Finding the right biaxial strain in the (001) plane for a chosen volume per atom in VMnBe (Ama2)

At which biaxial strain in the (001) plane does the volume per atom of VMnBe (Ama2) reach 10.78 Å³, give or take 0.01 Å³? Calculations with CHGNet 0.3.0 in the chgnet package can answer that. The possible settings are 0, +0.5, +1 and +1.5 %. Runs at other values are not an option.

At +0.5 %, the first calculation comes out at 10.69 Å³. Physics gives a clear hint here, since stretching a crystal usually gives it more volume. As the value so far is too low, the next step is +1 %, which yields 10.73 Å³. A straight line through the last two runs reaches the target at about +1.62 %. The nearest available setting is +1.5 %, which gives 10.78 Å³. That is within the tolerance, so the search ends here after three runs.